We calculate the minimum direct gap of 17 films that contain tin one by one with LDA in SIESTA until one reaches 0.855 eV within 0.060 eV. For each candidate, the mean nearest-neighbour distance is already known from earlier calculations:

| candidate | crystal structure | film | mean nearest-neighbour distance (Å) |
|---|---|---|---|
| NaSnP(11-20) | P6_3mc | 5.8 Å | 2.61 |
| MgSnCS(11-20) | R3m | 5.7 Å | 2.08 |
| CdSnAs2(11-20) | R-3m | 4.0 Å | 2.52 |
| SnSiO4(010) | Cmmm | 12.9 Å | 1.84 |
| GeSnO4(100) | Cmmm | 9.8 Å | 1.91 |
| ZnSnN2(11-20) | R3m | 3.4 Å | 1.92 |
| Hf2Sn3O10(110) | – | 7 Å, Hf at the surface | 1.98 |
| Zr2AuIrSn2(11-20) | R3m | 4.5 Å | 2.62 |
| SnPb2TeSe2(110) | I4/mmm | 9.2 Å | 2.98 |
| SnPbTeSe(100) | P4/nmm | 8.8 Å | 2.91 |
| Zr2SnO6(010) | – | 8 Å, Sn at the surface | 2.02 |
| Cd2SnO4(010) | Pbam | 5.0 Å | 2.09 |
| Ca2SnO4(100) | Pbam | 8.6 Å | 2.12 |
| GeSnSe2(110) | Cmc2_1 | 12.5 Å | 2.64 |
| ZnSnSb2(11-20) | R3m | 4.4 Å | 2.66 |
| Ge2SnTe3(11-20) | – | 13 Å, Sn at the surface | 2.87 |
| Zr2Sn3O10(110) | – | 7 Å, Zr at the surface | 1.99 |

For films that contain tin, earlier results show that the minimum direct gap mostly falls as the mean nearest-neighbour distance rises, with a larger mean nearest-neighbour distance giving a smaller minimum direct gap. This steers the search.

We start with Hf2Sn3O10(110), which gives 1.624 eV.

We are above the target and move to a larger mean nearest-neighbour distance: CdSnAs2(11-20), at 2.52 Å, yields 1.352 eV.

Too high. We therefore turn to Ge2SnTe3(11-20), whose mean nearest-neighbour distance is larger at 2.87 Å, and obtain 0.218 eV.

The linear estimate through the last two points is a mean nearest-neighbour distance of 2.67 Å. The nearest candidate still open is ZnSnSb2(11-20), with 2.66 Å. The result is 0.792 eV.

A linear estimate from the last two results suggests a mean nearest-neighbour distance of roughly 2.64 Å. The closest remaining candidate is GeSnSe2(110), with 2.64 Å, whose calculation yielded 0.822 eV.

This crystal meets the criterion, and the search closes.